The aim is to find the share of Cl replaced by Br at which CsGeCl3 (R3m) has a band gap of 2.18 eV, within 0.04 eV. Each run is an r2SCAN calculation in GPAW. No settings other than 0, 33.3, 66.7 and 100 % can be run.

Run 1, at 66.7 %: 1.57 eV.

Since one run cannot show the direction, and the value is below the target, the next run is at 33.3 %. It yields 1.60 eV.

The last step went in the right direction but not far enough. The next run, at 0 %, goes further and gives 2.20 eV.

This is within the tolerance, and the search ends after three runs.